### A search among single layers for a chosen electron affinity

Which of 13 single layers has an electron affinity of 3.71 eV, within 0.20 eV? We calculate the electron affinity with LDA in SIESTA, one candidate at a time. The atomic positions and cell shapes had already been relaxed with rev-vdW-DF2, not with the method used for these calculations.

The band gap of each candidate is known from earlier calculations and is listed in the table below.

| candidate | band gap (eV) |
|---|---|
| HfSnO3 | 3.407 |
| NiPO3 | 0.457 |
| GeS | 1.546 |
| CaCl2 | 5.576 |
| WO2F2 | 2.219 |
| Sc2Ge2Se5 | 0.999 |
| MoS2 | 1.750 |
| GaBi2SbTe6 | 0.263 |
| CrCl3 | 1.562 |
| MoTe2 | 1.117 |
| GeSnSb4Te8 | 0.565 |
| MoSe2 | 1.525 |
| PbC2O4 | 2.907 |

The choice is guided by earlier results for single layers, in which a larger band gap mostly goes with a smaller electron affinity. We start with MoTe2, which gives 4.06 eV. The result lies above the target, so we pick GeS, whose band gap of 1.546 eV is larger. Its result is 3.61 eV. After two runs, GeS gives 3.61 eV, which meets the target of 3.71 eV.